Finding the biaxial strain in the (0001) plane that gives TaW3Mo2N6 (P3m1) its target in-plane stress

We want the biaxial strain in the (0001) plane at which the in-plane stress of TaW3Mo2N6 (P3m1) comes to 8.32 GPa, give or take 0.90 GPa. Calculations with PET-OMat-S in UPET 0.3.1 should tell us. We can run the calculations at -1.6, -0.8, +0.8 and +1.6 % and at no other settings.

Our first run is at −1.6 %. It comes out at −9.56 GPa. So far the result is too low. We know that more stretching needs more tensile stress, so that points to −0.8 % as the next setting. It gives −4.51 GPa.

A straight line through the last two runs reaches the target at about +1.23 %. The nearest available setting is +1.6 %, which gives 8.20 GPa. Close enough to the target of 8.32 GPa, so we are done after three runs.